### NaI (rock salt): uniaxial strain along z needed for a given pressure

Looking for the uniaxial strain along z that gives NaI (rock salt) a pressure of 0.42 GPa (within 0.04 GPa). Using PBE in the unnamed plane-wave code. The available settings are -3, -2.5, -2, -1.5, -1, -0.5, +0.5, +1.5, +2, +2.5 and +3 %. Nothing in between can be run.

Run 1, at +0.5 %, gives -0.07 GPa. The result is too low. From physics, stretching a crystal lowers the pressure in it. So the search goes to -1 %. It gives 0.17 GPa. From a straight line through the last two results: about -2.56 %. Nearest setting, -2.5 %, gives 0.44 GPa. That is within the tolerance. We stop here.